**How the pressure controls the minimum direct gap of KScSn2O6 (P4/mmm)**

Here the task is to find which pressure gives KScSn2O6 (P4/mmm) a minimum direct gap of 2.640 eV, within 0.020 eV, and PBEsol calculations in GPAW 26.7.0 do the work. Keep in mind, though, that runs are possible at 0, 4, 8 and 12 GPa and nowhere in between.

We start at 0 GPa, which gives 2.382 eV.

An extreme setting was tried first, and its value is too low. The search therefore moves to the remaining side, starting with 8 GPa, which yields 2.638 eV.

That result is within the tolerance, and the search ends.